# Density of SiO2 (P3_121) as a function of pressure

This search varies the pressure for SiO2 (P3_121). The target is a density of 2.96 g/cm³, give or take 0.03 g/cm³. The calculations use non-SCC DFTB in DFTB+. The runs are limited to 0, 3, 6, 9 and 12 GPa.

The search begins with a run at 0 GPa, which gives 2.70 g/cm³. The current value is too low. The next setting follows from physics, because pressure raises the density. We choose 3 GPa. It yields 2.95 g/cm³. The result lies within the tolerance. No further runs are needed.